**Step by step: choosing the strain along [11-20] under uniaxial stress for a wanted volume per atom in GaN (wurtzite)**

Here we want to know what strain along [11-20] under uniaxial stress brings the volume per atom of GaN (wurtzite) to 11.90 Å³, within a tolerance of 0.01 Å³. Each step is a calculation with PBE using SIESTA 5.4.2. Keep in mind that runs can only be done at the following settings: -1, -0.5, 0, +0.5 and +1 %.

The first calculation, at +1 %, gives 11.93 Å³. So far the value is too high. Since stretching a crystal usually gives it more volume, the next setting should lie on the side this points to, so we try +0.5 %. It gives 11.89 Å³. Here the result matches the target of 11.90 Å³ within the tolerance, and the search ends.